The aim here is to find the biaxial strain in the (001) plane at which the band gap of ZnS (zinc blende) equals 2.14 eV to within 0.01 eV. The calculations use PBE+D2 as implemented in ABINIT 10.8.3. All calculations start from structures relaxed beforehand with PBEsol. Calculations are available only at -1, 0, +1 and +2 %.

The initial run is made at 0 % and gives 2.22 eV.

Since the result is too high and its dependence on the setting is not yet known, a second run follows at +1 %. It yields 2.14 eV. This satisfies the tolerance around the target 2.14 eV, and the search concludes after two runs.